The aim is to identify which of 16 crystals that contain antimony has a band gap of 1.61 eV, within 0.04 eV. The band gap is calculated for one candidate at a time, using PBE0 in VASP. The crystal structures used in these calculations had previously been relaxed with PBEsol. The mean atomic mass is already known for each candidate and is listed in the following table.

<table>
<tr><th>candidate</th><th>structure</th><th>mean atomic mass (u)</th></tr>
<tr><td>Al6SbAsP4</td><td>Cm</td><td>40.2</td></tr>
<tr><td>AlIn4Sb5</td><td>R3m</td><td>109.5</td></tr>
<tr><td>Al2SbAs</td><td>P3m1</td><td>62.7</td></tr>
<tr><td>Ca3SbN</td><td>Pm-3m</td><td>51.2</td></tr>
<tr><td>AlGaIn2Sb4</td><td>I-42m</td><td>101.7</td></tr>
<tr><td>Al4BiSbP2</td><td>Pmm2</td><td>62.6</td></tr>
<tr><td>Ga3SbAs2</td><td>I-4m2</td><td>80.1</td></tr>
<tr><td>Al2SbAs</td><td>Pmn2_1</td><td>62.7</td></tr>
<tr><td>CsRbTlSbCl6</td><td>F-43m</td><td>75.7</td></tr>
<tr><td>Sr3SbN</td><td>Pm-3m</td><td>79.7</td></tr>
<tr><td>Al3SbAsP</td><td>C222_1</td><td>51.4</td></tr>
<tr><td>Al5InSb6</td><td>P3m1</td><td>81.7</td></tr>
<tr><td>Al3SbP2</td><td>I-4m2</td><td>44.1</td></tr>
<tr><td>NbPb2SbO6</td><td>Amm2</td><td>72.5</td></tr>
<tr><td>Al3SbAs2</td><td>Imm2</td><td>58.8</td></tr>
<tr><td>Ga6SbAsP4</td><td>Cm</td><td>61.6</td></tr>
</table>

The selection of candidates is guided by earlier results for crystals that contain antimony, in which a higher mean atomic mass mostly goes with a smaller band gap.

Starting with Al2SbAs (P3m1), the result obtained is 1.71 eV. As the result is too high, a candidate with a higher mean atomic mass is taken next. For NbPb2SbO6 (72.5 u), the calculation gives 3.60 eV. The calculation for NbPb2SbO6 moves the result away from the target. Since this contradicts the rule of thumb, the mean atomic mass cannot be the only relevant factor. The search proceeds with the remaining candidates. Being above the target, this result points to a crystal with a higher mean atomic mass. AlIn4Sb5, whose mean atomic mass is 109.5 u, gives 1.11 eV. A linear estimate from the two most recent results puts the target near a mean atomic mass of 102.1 u. The nearest remaining candidate is AlGaIn2Sb4 (101.7 u), which yields 1.63 eV. This crystal is therefore the one sought, and the search ends after four runs.